**The band gap of CdHgTeSe (P3m1) as a function of thickness of a film with (11-20) faces**

I now ask what thickness of a film with (11-20) faces brings the band gap of CdHgTeSe (P3m1) to 1.42 eV, allowing a tolerance of 0.05 eV. To find out, I carried out a series of r2SCAN calculations in the unnamed code. The geometries come from an earlier relaxation with PBE. The available data are limited to the settings 4.5, 6.8, 9.1 and 11.4 Å.

At 11.4 Å, the starting point, the result is 1.15 eV. I began at one end of the range of settings, and the result there was too low. All remaining candidates lie on the opposite side, so the second run uses 6.8 Å. It gives 1.66 eV.

Because 6.8 Å and 11.4 Å give results on opposite sides of the target, I next ran at 9.1 Å, which lies between them, and found 1.43 eV. The result falls within the tolerance, and three runs were enough to reach it.